We determine at what biaxial strain in the (001) plane the band gap of Zr3GeO8 (I-42m) comes to 5.87 eV within a tolerance of 0.02 eV. The calculations are carried out with HSE06@PBE in GPAW 26.7.0. The structures used here were not relaxed in the present calculations but had previously been relaxed with PBEsol. Only the settings 0, +0.8, +1.6 and +2.4 % are admissible in the runs, which means that the search proceeds over these values alone.

The search opens with a run at +1.6 %, which gives 5.91 eV. The first value is above the target, and to learn which direction to take, we perform a second run at +0.8 %, where the result is 6.01 eV. Because the change took the value further from the target, the search turns to +2.4 %, on the other side, which yields 5.81 eV. Since +1.6 % and +2.4 % are adjacent settings whose results bracket the target of 5.87 eV, and neither result falls within the tolerance, the search closes without success. The best available choice is +1.6 %, at 5.91 eV, and the straight line joining the two results meets the target at about +1.92 %.